Selecting among crystals that contain phosphorus by their formation energies

This search targets a formation energy of -0.76 eV/atom (within 0.01 eV/atom) among 9 crystals that contain phosphorus. I calculate candidates one by one with PBE+D3(BJ) in SIESTA.

I use the known mean atomic mass of the candidates, given below, to guide the search.

| candidate | mean atomic mass (u) |
|---|---|
| B3PN2 (Imm2) | 15.24 |
| AlInP2 (F-43m) | 50.94 |
| GaIn2SbP2 (P3m1) | 80.51 |
| Al5Ga3SbP7 (Cm) | 42.67 |
| Ga5As4P (R3m) | 67.93 |
| Al6Sb3As2P (P31m) | 59.00 |
| AlIn7P8 (P-42m) | 67.41 |
| In4As3P (Pm) | 89.38 |
| Ga3SbAsP (Cm) | 72.80 |

Among crystals that contain phosphorus, a higher mean atomic mass has mostly gone with a higher formation energy in earlier results, and I rely on this to choose among the candidates.

I begin with Ga3SbAsP and find a formation energy of -0.22 eV/atom.

The value lies above the target, so I select B3PN2, with a lower mean atomic mass of 15.24 u. I find -0.76 eV/atom.

This crystal matches the target of -0.76 eV/atom within the tolerance, so it is the one I was looking for. The search took two runs.